At which uniaxial strain along x does the energy above the undeformed crystal of CdGa2Se4 (I-4) reach 1.1 meV/atom, within 0.2 meV/atom? PBEsol calculations in the unnamed plane-wave code answer this. Runs are possible at -3, -2.25, -1.5 and -0.75 %, and at no other setting.

The search begins at -0.75 %, which gives 0.2 meV/atom. We know that the energy rises as the crystal is deformed further. With the current value too low, this points to -1.5 %, which yields 1.0 meV/atom. With this run the target 1.1 meV/atom is met within the tolerance. The search is complete after two runs.